### Strain along [010] under uniaxial stress needed for a chosen mean nearest-neighbour distance in Al5CoCu (Cm)

At which strain along [010] under uniaxial stress does the mean nearest-neighbour distance of Al5CoCu (Cm) reach 2.5108 Å, within 0.0004 Å? We answer this with r2SCAN calculations in VASP. The available settings are -1.2, 0, +1.2 and +2.4 %. No other settings can be run.

First run: 0 %, giving 2.5077 Å.

Because stretching a crystal usually moves its atoms apart, a result that is too low calls for a move toward +2.4 %. That run gives 2.5140 Å.

A straight line through the last two points gives about +1.2 %. The nearest available setting is +1.2 %. It yields 2.5105 Å.

The result meets the tolerance. We stop here.

All runs described above are listed here in order.

```
strain (%)  mean nearest-neighbour distance (Å)
0                                        2.5077
2.4                                      2.5140
1.2                                      2.5105
```